# Search over biaxial strain in the (0001) plane for a chosen Fermi velocity of Al (P6_3/mmc)

For Al (P6_3/mmc) we search for the biaxial strain in the (0001) plane that gives a Fermi velocity of 13.064 ×10⁵ m/s within 0.006 ×10⁵ m/s. Each run is an MS2 calculation in GPAW. The setup allows runs at 0, +0.75, +1.5 and +2.25 % and at nothing in between.

Starting point: +0.75 %, which gives 13.124 ×10⁵ m/s. We are above the target and do not yet know which way to move. So the next run is at 0 %, which gives 13.165 ×10⁵ m/s. The linear estimate from the two latest results is about +1.85 %. At +1.5 %, the nearest available setting, the result is 13.068 ×10⁵ m/s. This is within the tolerance, and the search is complete after three runs.